Target: a transverse strain of 0.19 % (tolerance 0.04 %) for Bi7Sb (R3m), adjusted through the strain along [0001] under uniaxial stress. Method: PBE, Quantum ESPRESSO. The computed settings are restricted to -2, -1, +1 and +2 %.

Starting at +1 %, the calculation gives -0.20 %. The value obtained so far is too low, and a crystal that is stretched in one direction usually shrinks across it. The search therefore moved to -2 %, where the result is 0.43 %. A linear estimate based on the last two runs gives about -0.9 %. Of the available settings, -1 % is closest. It yields 0.21 %. -1 % yields 0.21 % and thus satisfies the target of 0.19 %. The search comprised three runs.